# Finding a wanted minimum direct gap among crystals of space group R-3

Using PBEsol in the unnamed plane-wave code, the minimum direct gap is calculated for candidates from a set of 9 crystals of space group R-3, one after another, until one reaches 1.58 eV within 0.10 eV.

The following table summarizes the formation energy of the candidates, as obtained in earlier calculations.

\begin{tabular}{lr}
\hline
candidate & formation energy (eV/atom) \\
\hline
CdSiO3 & -2.09 \\
TaNbAg2O6 & -1.95 \\
La2CdSiO6 & -2.82 \\
La2MgGeO6 & -2.93 \\
Ba2BiSbO6 & -2.11 \\
Al3GaO6 & -2.72 \\
ZnSnO3 & -1.58 \\
Ga2O3 & -1.86 \\
MgSnO3 & -2.16 \\
\hline
\end{tabular}

In earlier results for crystals of space group R-3, those with a higher formation energy mostly had a smaller minimum direct gap. The search relies on this trend when choosing candidates.

1. For the first candidate, La2CdSiO6, the calculated minimum direct gap is 4.14 eV.
2. The result lies above the target, so the search turns to Ga2O3, whose formation energy of −1.86 eV/atom is higher. Its calculated value is 2.92 eV.
3. This is too high, so the next candidate should have a higher formation energy: ZnSnO3, with −1.58 eV/atom. It gives 1.52 eV.

Since this result is within the tolerance of the target value, the search among the candidates is complete.